The question is at which biaxial strain in the (001) plane the minimum direct gap of LiAlO2 (P4_12_12) reaches 5.40 eV, within 0.01 eV. I answered it with r2SCAN calculations in GPAW. The structures were not relaxed with the method used here. That step was done with PBEsol. I can only run it at -1.6, -0.8, 0, +0.8 and +1.6 %.

The first run, at 0 %, gives 5.46 eV. That lies above the target. A second run at +1.6 % was needed to find the direction. It gives 5.34 eV. A linear estimate through the last two runs points to about +0.80 %. +0.8 % is the nearest setting available, and it gives 5.40 eV. This one is within the tolerance. The search is finished.